So here's the problem: of 10 crystals of space group P3m1, which one has an elastic constant C11 of 449.20 GPa, to within 20.00 GPa? We'll compute the elastic constant C11 one candidate at a time, with PBEsol in the unnamed plane-wave code.

We can start from what earlier calculations tell us, namely the volume per atom of each candidate:

| candidate | volume per atom (Å³) |
|---|---|
| Ta2W2CN3 | 10.43 |
| Ge11Pb | 24.14 |
| TiTaSi2C4 | 11.90 |
| AlGa5As5P | 22.24 |
| Ge3C | 16.96 |
| CoNiCu | 10.68 |
| AlCuIr2 | 13.47 |
| HfNbWC3 | 11.07 |
| ZrHfCN | 12.07 |
| GaAlAs2 | 22.75 |

For crystals of space group P3m1, the volume per atom and the elastic constant C11 have mostly moved in opposite directions in earlier results: a larger volume per atom, a lower elastic constant C11. That tells us where to look next.

First we calculate HfNbWC3. The result is 572.91 GPa.

Too high. We go to a larger volume per atom and take AlCuIr2, whose volume per atom is 13.47 Å³. That gives 436.41 GPa.

That meets the target of 449.20 GPa within the tolerance, so this crystal is the answer. The search took two runs.